Which of the crystals that contain silicon has the desired maximum zone-centre phonon frequency without LO shift?

The aim was to find, among 12 crystals that contain silicon, a crystal whose maximum zone-centre phonon frequency without LO shift is 762.9 cm⁻¹ to within 20.0 cm⁻¹. Each candidate was calculated separately using MACE-MPA-0 in MACE 0.3.16. The table below gives the mean nearest-neighbour distance of the candidates, taken from earlier calculations.

```json
[
  {"candidate": "Zr2VRu3Si3 (Amm2)", "mean nearest-neighbour distance (Å)": 2.530},
  {"candidate": "Li4Zn2SiGeO8 (Pm)", "mean nearest-neighbour distance (Å)": 1.821},
  {"candidate": "Ca2SiO4 (I4/mmm)", "mean nearest-neighbour distance (Å)": 1.957},
  {"candidate": "TaNiSi2 (Pmn2_1)", "mean nearest-neighbour distance (Å)": 2.430},
  {"candidate": "Si3Ge (P3m1)", "mean nearest-neighbour distance (Å)": 2.388},
  {"candidate": "WSi2 (Fddd)", "mean nearest-neighbour distance (Å)": 2.548},
  {"candidate": "VWSi4 (I4_1/amd)", "mean nearest-neighbour distance (Å)": 2.577},
  {"candidate": "NiPd3Pt4Si8 (Pm)", "mean nearest-neighbour distance (Å)": 2.416},
  {"candidate": "NbSiSnC (P3m1)", "mean nearest-neighbour distance (Å)": 2.207},
  {"candidate": "HfTi2TaSi4 (Pmm2)", "mean nearest-neighbour distance (Å)": 2.595},
  {"candidate": "MgSiO3 (R-3)", "mean nearest-neighbour distance (Å)": 1.829},
  {"candidate": "V3WSi8 (Immm)", "mean nearest-neighbour distance (Å)": 2.538}
]
```

For crystals that contain silicon, previous results indicate that the mean nearest-neighbour distance and the maximum zone-centre phonon frequency without LO shift tend to move in opposite directions: where the mean nearest-neighbour distance is larger, the maximum zone-centre phonon frequency without LO shift is mostly lower. This informs the order of candidates.

1. Starting with V3WSi8, the result is 377.7 cm⁻¹.
2. The value is too low. Moving to a smaller mean nearest-neighbour distance, the next candidate was Ca2SiO4, with 1.957 Å, and it gave 688.4 cm⁻¹.
3. Since the result is below the target, I chose a crystal with a smaller mean nearest-neighbour distance, namely MgSiO3 (1.829 Å), which gave 751.9 cm⁻¹.

This crystal is accordingly the one that was being looked for, and no further candidates need to be examined.